For PbTiO3 (Amm2), the biaxial strain in the (001) plane is sought at which the density equals 7.745 g/cm³ to within 0.010 g/cm³. The density is calculated with SevenNet-l3i5 using SevenNet 0.13.0. It should be recorded that runs were possible at -0.75, 0, +0.75 and +1.5 % and at no other settings.

A first calculation was made at 0 %. It gave 7.679 g/cm³. Since the value so far is too low and stretching a crystal usually lowers its density, the search continued with -0.75 %. This run gave 7.751 g/cm³. The target is thus met within the tolerance, and the search concludes.